We want the share of Se replaced by S at which Zn2TeSe (P3m1) has a band gap of 0.324 eV, to within 0.010 eV. The runs below use PBEsol in the unnamed plane-wave code. Only the settings 0, 33.3, 66.7 and 100 % can be used here, so any value in between has to be judged from these runs.

Starting at 100 %, we obtain 0.239 eV. Starting from an extreme setting, the first result was too low. Settings on that side are exhausted by definition, so we move inward to 66.7 %. The result there is 0.324 eV. That meets the target within the tolerance, which ends the search after two runs.